We look for a crystal with a Young's modulus of 244.0 GPa, allowing 6.0 GPa. There are 13 candidates, all crystals that contain lutetium. The calculations use PBE in the unnamed plane-wave code, one candidate at a time.

The table below gives the formation energy for each candidate. The values come from earlier calculations.

```
candidate            formation energy (eV/atom)
Lu2AlGaO6 (R3)                          -2.8971
LuB3O6 (C2)                             -2.7141
Lu2ScAlO6 (P-6m2)                       -3.3387
LuScSi2O7 (C2)                          -3.1680
RbLuSO (R3m)                            -2.1386
LuScAlBiO6 (R3)                         -2.6792
Lu3ScAu4Sn4 (P-43m)                     -0.7801
Lu2TaNbO8 (P2)                          -3.1590
LaLu3S4 (Pm-3m)                         -1.8314
LuNbSi2O8 (I-4m2)                       -2.8641
LuScAl2O6 (P2_1/c)                      -3.0487
LuYAl2O6 (Imm2)                         -3.2401
Lu4SeS3 (Pm-3m)                         -1.7245
```

Earlier results for crystals that contain lutetium show that a higher formation energy mostly goes with a lower Young's modulus. We use this to choose. The calculation for LuB3O6 comes first. It gives a Young's modulus of 58.2 GPa. This is too low, so we need a lower formation energy. LuYAl2O6 has -3.2401 eV/atom. Its result is 245.2 GPa. This is the crystal we were looking for.